The question addressed here is which of 8 crystals of space group P-62m that contain sulfur has a band gap of 3.818 eV, within 0.100 eV. The band gap is calculated with r2SCAN in the unnamed plane-wave code, one candidate at a time.

The formation energy of each candidate is known from earlier calculations and is listed below.

```
candidate  formation energy (eV/atom)
Ba2H3S6N                      -0.7605
Mg6SeS5                       -1.6213
NaS                           -1.0222
Lu3Sc5S                       -0.4436
Mg6Se5S                       -1.4781
Cd6SeS5                       -0.6829
Ca6SeS5                       -2.3570
Zn6SeS5                       -0.6326
```

For crystals of space group P-62m that contain sulfur, earlier results indicate that the band gap is mostly smaller where the formation energy is higher. The choice of the next candidate follows this.

For Cd6SeS5, the first candidate, the calculated band gap is 1.109 eV.

The result lies below the target. Moving to a lower formation energy, the next candidate is Mg6SeS5, at -1.6213 eV/atom, and it gives 3.870 eV.

The search is complete, since this crystal meets the target, 3.818 eV.